# A crystal with the chosen change in volume per atom among tin-doped crystals

I am looking for a crystal among 12 tin-doped crystals whose change in volume per atom is 3.628 %, within 0.100 %. Each candidate is calculated in turn with rVV10 in the unnamed code. Earlier calculations already give the distance to the site's neighbours for every candidate. These values are collected in the following table.

```
candidate	crystal structure	defect	mean distance to neighbours (Å)
GeBiSb3Se7	P3m1	Sn-doped, cell of 48 atoms	2.974
AlGe2SbTe5	P3m1	Sn-doped, cell of 36 atoms	3.096
Bi3Se4	R-3m	Sn-doped, cell of 28 atoms	3.100
Ge2Sb4Te7Se	Cm	Sn-doped, cell of 28 atoms	3.147
GaS	P6_3/mmc	Sn-doped, cell of 32 atoms	2.627
WS2	P6_3/mmc	Sn-doped, cell of 24 atoms	2.560
Bi2Sb2Te5S	Cm	Sn-doped, cell of 30 atoms	3.168
SiBi4Te7	P-3m1	Sn-doped, cell of 48 atoms	3.218
GeBi2Sb2Se7	P3m1	Sn-doped, cell of 36 atoms	2.977
HgSe	P3_221	Sn-doped, cell of 24 atoms	2.941
GeSe	Pnma	Sn-doped, cell of 32 atoms	2.792
SbTe	P-3m1	Sn-doped, cell of 48 atoms	3.185
```

Earlier results for tin-doped crystals show that those with a larger distance to the site's neighbours mostly have a smaller change in volume per atom. This guides the choice of the next candidate.

I start with Sn-doped GeBiSb3Se7, which gives -0.300 %. The result is below the target. I turn to a crystal with a smaller distance to the site's neighbours, Sn-doped WS2 (2.560 Å), which gives 3.627 %. That matches the target of 3.628 %, and the search stops after two runs.